Which of 10 crystals of three elements has a volume per atom of 13.14 Å³, within 0.70 Å³? The volume per atom is computed one candidate at a time with PW91 in SIESTA. The mean atomic mass is already known for each candidate:

| candidate | mean atomic mass (u) |
|---|---|
| BaSn2P2 (I4/mmm) | 87.34 |
| Cd4HgTe5 (R3m) | 128.82 |
| Mg8SeS7 (P3m1) | 31.11 |
| TiAlC2 (R-3m) | 24.72 |
| Si5GeN8 (I-4) | 23.22 |
| BaSb2O6 (P-31m) | 52.98 |
| InAuP2 (P-4m2) | 93.43 |
| YSc2N3 (I4/mmm) | 36.81 |
| ZrHfO4 (Pmmn) | 55.62 |
| MgPtAs2 (R3m) | 92.31 |

Among crystals of three elements, those with a higher mean atomic mass have mostly had a larger volume per atom in earlier results. That guides which candidate to try.

Si5GeN8 goes first and gives a volume per atom of 10.17 Å³. Too low. A higher mean atomic mass should help, so the next candidate is YSc2N3, with a mean atomic mass of 36.81 u. It gives 12.72 Å³. This crystal fits, so the search stops.